Which of 11 crystals that contain cobalt has a shear modulus of 40.2 GPa, within 0.9 GPa? Candidates are calculated one after another with MEAM, run in LAMMPS 22 Jul 2025. Values of volume per atom from earlier calculations are given for each candidate in the table below.

| candidate | structure | volume per atom (Å³) |
|---|---|---|
| Co2Ni3 | Immm | 10.992 |
| Co2Ni | CdI2 type | 11.002 |
| CoNi | P4/mmm | 11.014 |
| FeCo4Ni3 | P-4m2 | 11.163 |
| Mn2Fe4CoNi | Pmmm | 11.672 |
| Al6Co | Immm | 15.069 |
| Mn3Co3Ni4 | P4mm | 11.385 |
| Co7Ni2 | P-31m | 11.027 |
| MnFeCoNi5 | Pmm2 | 11.268 |
| Fe3Co | Fm-3m | 11.629 |
| Fe3CoNi2 | P4/mmm | 11.470 |

Previous results for crystals that contain cobalt indicate that a larger volume per atom mostly comes with a lower shear modulus. Candidates were chosen with this in mind. For Mn3Co3Ni4, taken first, the shear modulus is 70.7 GPa. The result is too high, so a crystal with a larger volume per atom is taken next: Al6Co, with 15.069 Å³. It gives 39.8 GPa. The target of 40.2 GPa is met by this crystal. The search is complete after two runs.